Using PET-MAD-S 1.6 in UPET 0.3.1, the biaxial strain in the (0001) plane was adjusted from run to run to bring the density of W2Mo (CdI2 type) to 15.691 g/cm³, within 0.060 g/cm³. The available settings are limited to -1.5, 0, +1.5 and +3 %.

A first calculation at +3 % returns 15.578 g/cm³. The value so far is too low. Since stretching a crystal usually lowers its density, the next run used 0 %, which gave 16.177 g/cm³. The target lies between the results at 0 % and +3 %, so +1.5 %, between the two, is tried next. It gives 15.885 g/cm³. The search closes with no setting found. +3 % gives the closest result, 15.578 g/cm³, and is one of the two neighbouring settings +1.5 % and +3 % whose results bracket 15.691 g/cm³. Joining those results with a straight line gives about +2.4 % for the target.